# Search for the biaxial strain in the (001) plane at which ZrN (rock salt) reaches a given volume per atom

Goal: a volume per atom of 12.8 Å³ for ZrN (rock salt), within 0.1 Å³, by varying the biaxial strain in the (001) plane. All runs use PBE in VASP 6.6.1. Calculations can be run at 0, +1.2, +2.4 and +3.6 % and at no other settings.

A first run at 0 % yields 12.1 Å³. With the value too low, the search moves toward +1.2 % because stretching a crystal usually gives it more volume. That run gives 12.4 Å³.

A straight line through the last two runs reaches the target at about +2.8 %. The nearest available setting, +2.4 %, gives 12.6 Å³. The last two runs give a linear estimate of about +3.6 %, so the next run is at +3.6 %, the nearest available setting. It gives 12.8 Å³. That is close enough to 12.8 Å³, and no further runs are made.